A screen of films with (100) faces for a chosen minimum direct gap

The aim is to find, among 13 films with (100) faces, a crystal with a minimum direct gap of 3.1 eV, accepted within 0.1 eV. Each candidate is calculated separately with PBEsol, using VASP.

The following table gives the mean nearest-neighbour distance of the candidates, as obtained in earlier calculations.

| candidate | crystal structure | film | mean nearest-neighbour distance (Å) |
|---|---|---|---|
| Al5As4P(100) | I-4m2 | 6.0 Å | 2.4188 |
| AlGa4As4P(100) | I-4m2 | 6.0 Å | 2.4162 |
| Ba2CaB2O6(100) | C2/m | 12.6 Å | 1.7187 |
| GaInAs2(100) | Pmn2_1 | 16.5 Å | 2.4876 |
| Al3In2AsP4(100) | Imm2 | 4.0 Å | 2.3547 |
| Zn4CdSe5(100) | I-4m2 | 6.1 Å | 2.4271 |
| Ga3As2P(100) | I-4m2 | 7.9 Å | 2.3866 |
| RbC2N3(100) | – | 9 Å, N at the surface | 1.4876 |
| NbNO(100) | I4_1md | 3.9 Å | 1.9244 |
| Ca4Bi2O(100) | I4/mmm | 9.4 Å | 2.6722 |
| Cd2TeSe(100) | P4/nmm | 4.2 Å | 2.6715 |
| In5Sb2As3(100) | I-4m2 | 8.9 Å | 2.6814 |
| HfSnO4(100) | Cmmm | 13.5 Å | 2.0219 |

In earlier results for films with (100) faces, the minimum direct gap mostly falls as the mean nearest-neighbour distance rises, so that a larger mean nearest-neighbour distance goes with a smaller minimum direct gap. The candidates are chosen accordingly.

The first candidate is Cd2TeSe(100), with a calculated minimum direct gap of 0.5 eV. The result is below the target. The search therefore moves to a crystal with a smaller mean nearest-neighbour distance, NbNO(100) (1.9244 Å), which gives 2.0 eV. Since the value is too low, a candidate with a smaller mean nearest-neighbour distance is chosen next. This is RbC2N3(100), whose mean nearest-neighbour distance is 1.4876 Å, and its result is 4.5 eV. By a straight line through the two latest results, the target lies near a mean nearest-neighbour distance of 1.7322 Å. So next is Ba2CaB2O6(100), at 1.7187 Å: 3.1 eV. This crystal is the one that was looked for, so the search ends here.